At what strain along [001] under uniaxial stress does the transverse strain of HfC (rock salt) reach -0.34 %, within 0.04 %? Calculations with PBEsol in the unnamed code were used to find out. Calculations are available only at the following settings: -3, -1.5, +1.5 and +3 %.

The search begins at -1.5 %, which gives 0.25 %.

The value so far is too high. Since a crystal that is stretched in one direction usually shrinks across it, the next setting to try is +3 %, which gives -0.46 %.

Because the target lies between what -1.5 % and +3 % gave, we chose +1.5 %, which sits between the two, and got -0.24 %.

Neither +1.5 % nor +3 % gives a result within the tolerance, although these two neighbours enclose the target of -0.34 %. A straight line between their results reaches the target near +2.2 %. The best available setting is +1.5 %, which gives -0.24 %.